Which of 12 crystals of space group P3m1 has an elastic constant C13 of 62 GPa, within 3 GPa? Elastic constant C13 is calculated for one candidate at a time with PBE in the unnamed code. For each candidate, the volume per atom from earlier calculations is listed below.

```
candidate   volume per atom (Å³)
LaY                         34.7
CdSn2Te2Se                  29.7
Ga2CO                       12.8
Pb6TeSe5                    37.9
ScAlP2                      23.5
YScAlN3                     11.5
Al2SbAs                     26.7
Ge5Sn7                      31.2
Sc3Ga5N8                    12.8
Si4GeSn                     23.3
MgZn3O4                     12.3
TiAlAg                      16.9
```

Trend used for selection, valid for crystals of space group P3m1: a larger volume per atom usually goes with a lower elastic constant C13, according to earlier results.

First calculated: Sc3Ga5N8, with an elastic constant C13 of 99 GPa. The value is too high. Si4GeSn, whose volume per atom is larger at 23.3 Å³, is calculated next and gives 30 GPa. Linear estimate from the last two results: volume per atom ≈ 18.4 Å³. Nearest remaining candidate: TiAlAg (16.9 Å³), result 62 GPa. The result matches 62 GPa, so this crystal is the one sought. The search ends after three runs.